Matching a wanted effective hole mass with one of the crystals of space group R3m that contain phosphorus

The task: among 12 crystals of space group R3m that contain phosphorus, find one with an effective hole mass of 0.340 mₑ, within 0.010 mₑ. Each candidate takes an LDA calculation in VASP, run one after another. Here is the minimum direct gap of each candidate, as found in earlier calculations.

| candidate | minimum direct gap (eV) |
|---|---|
| AlIn4As2P3 | 0.417 |
| Al2In3AsP4 | 0.810 |
| Al2Ga3As2P3 | 1.226 |
| Al4AsP3 | 2.115 |
| Al3BP4 | 1.191 |
| Ga4InP5 | 1.097 |
| Ga4AsP3 | 1.242 |
| Ga3In2As3P2 | 0.407 |
| Al2Ga2In3P7 | 0.921 |
| Ga5AsP4 | 1.293 |
| Al5AsP4 | 2.207 |
| Al3Ga2P5 | 1.927 |

Earlier results for crystals of space group R3m that contain phosphorus show that those with a larger minimum direct gap mostly have a larger effective hole mass. We use this to guide the choice. The first candidate is Ga4AsP3, with an effective hole mass of 0.184 mₑ. Since the value is too low, the next candidate has a larger minimum direct gap: Al5AsP4 with 2.207 eV, giving 0.361 mₑ. Draw a straight line through the last two results: it reaches the target at a minimum direct gap of about 2.093 eV. Among those left, Al4AsP3 with 2.115 eV is nearest. Its result is 0.336 mₑ. That is close enough to the target of 0.340 mₑ, so this crystal is the answer.